The question addressed here is which biaxial strain in the (0001) plane yields an elastic constant C12 of 41 GPa for GaBP2 (P3m1), within 1 GPa. It is answered by PBEsol calculations in Quantum ESPRESSO. The set of settings for which runs are possible is limited to -2, -1, 0, +1 and +2 %.

The search is started at 0 %, which yields 52 GPa.

With the value too high and the direction of change not yet known, a second setting, -1 %, is tried. This gives 59 GPa.

The straight line through the two latest values crosses the target at roughly +1.6 %. Accordingly, +2 % is chosen as the nearest available setting, and 41 GPa is obtained.

This is within the tolerance of the target, 41 GPa, and the search was ended after three runs.